The thickness of a film with (11-20) faces required for the mean nearest-neighbour distance of Ge3C (P3m1) to reach 2.048 Å, within a tolerance of 0.004 Å, is located by a series of LDA runs in GPAW. No settings other than 3.6, 5.4, 7.2 and 8.9 Å were available for the calculations.

At 8.9 Å, a value of 2.123 Å is obtained. The value from the first run at an extreme setting was found to be too high, which left settings on one side only. 7.2 Å was taken next and gave 2.107 Å. The last step went in the right direction but not far enough, so 3.6 Å is tried next, giving 2.048 Å. This result is within the tolerance, so the search was concluded.